## Screening crystals of space group R3 that contain oxygen for a target elastic constant C33

The question was which of 13 crystals of space group R3 that contain oxygen had an elastic constant C33 of 186 GPa, within 4 GPa. The elastic constant C33 was calculated for one candidate at a time with PBE in VASP.

The table below lists the formation energy of the candidates, as obtained in earlier calculations.

```json
[
  {"candidate": "ScGa2BiO6", "formation energy (eV/atom)": -2.0279},
  {"candidate": "Sc2AlInO6", "formation energy (eV/atom)": -2.8568},
  {"candidate": "TaNbAg2O6", "formation energy (eV/atom)": -1.9408},
  {"candidate": "MgTi2GeO6", "formation energy (eV/atom)": -2.5606},
  {"candidate": "MgZnSiSnO6", "formation energy (eV/atom)": -2.0835},
  {"candidate": "Fe2SnPbO6", "formation energy (eV/atom)": -1.2676},
  {"candidate": "Mg2HfGeO6", "formation energy (eV/atom)": -2.6357},
  {"candidate": "Mg2ZrGeO6", "formation energy (eV/atom)": -2.5939},
  {"candidate": "Mg2TiGeO6", "formation energy (eV/atom)": -2.5348},
  {"candidate": "KNaTaNbO6", "formation energy (eV/atom)": -2.5998},
  {"candidate": "MgGeSn2O6", "formation energy (eV/atom)": -1.6612},
  {"candidate": "Li2PbTeO6", "formation energy (eV/atom)": -1.3307},
  {"candidate": "MgZnGe2O6", "formation energy (eV/atom)": -1.8454}
]
```

Earlier results for crystals of space group R3 that contain oxygen showed that those with a higher formation energy mostly had a lower elastic constant C33, and this guided the choice of candidates. The first candidate was Fe2SnPbO6, whose elastic constant C33 came out as 161 GPa. To bring the value up, the search moved to a lower formation energy: MgGeSn2O6, with -1.6612 eV/atom, gave 140 GPa. For MgGeSn2O6 the result went the wrong way, which showed that the formation energy alone did not determine the outcome. The search was nevertheless continued. Since the result was too low, the next candidate was chosen with a lower formation energy. This was ScGa2BiO6 (-2.0279 eV/atom), which gave 185 GPa. This was the crystal that had been sought, and the search ended there.